Target: a maximum zone-centre phonon frequency without LO shift of 229.23 cm⁻¹ within 20.00 cm⁻¹, among 12 crystals of three elements. Each candidate is calculated in turn with PBE in VASP.

From previous calculations, the candidates have the following volumes per atom:

```
candidate,structure,volume per atom (Å³)
HfSnO4,P2_1/m,11.979
HfMoN2,P-3m1,11.003
ZrTaGe2,R-3m,19.280
RuBiO3,R3c,12.352
HfWC,P3m1,14.147
AgGaS2,I-42d,22.102
ZnSnO3,R3c,11.753
ZnHg2Se3,C2,27.251
Cs2GeF6,Fm-3m,21.484
HfTaC,P3m1,15.032
LiGaAg2,Heusler,16.208
CaAl2C2,P2/m,14.798
```

Among crystals of three elements, those with a larger volume per atom have mostly had a lower maximum zone-centre phonon frequency without LO shift in earlier results, which guides the search. Starting with CaAl2C2: maximum zone-centre phonon frequency without LO shift 863.61 cm⁻¹. The result is too high, which points to a larger volume per atom. The next candidate is therefore ZnHg2Se3, with a volume per atom of 27.251 Å³, and it gives 224.27 cm⁻¹. Match found after two runs: this crystal meets 229.23 cm⁻¹ within tolerance.